We look for the biaxial strain in the (001) plane that brings the band gap of Ge2SiN4 (spinel) to 2.16 eV (tolerance 0.01 eV), calculating with SCAN in VASP 6.6.1. Before these calculations, all structures had been relaxed with PBEsol. The calculations can be run at -2.25, -1.5, -0.75 and 0 % and at no other settings.

The first run, at 0 %, gives 2.18 eV. -1.5 % is tried next and gives 2.07 eV. It was the only direction left, because the first run used an extreme setting and its value was too high. The target is bracketed by -1.5 % and 0 %. Running at -0.75 % yields 2.13 eV. The search ends without a match. The target of 2.16 eV falls between the results of the neighbouring settings -0.75 % and 0 %, and both miss it by more than the tolerance. 0 % comes closest, at 2.18 eV. Linear interpolation puts the target near -0.30 %.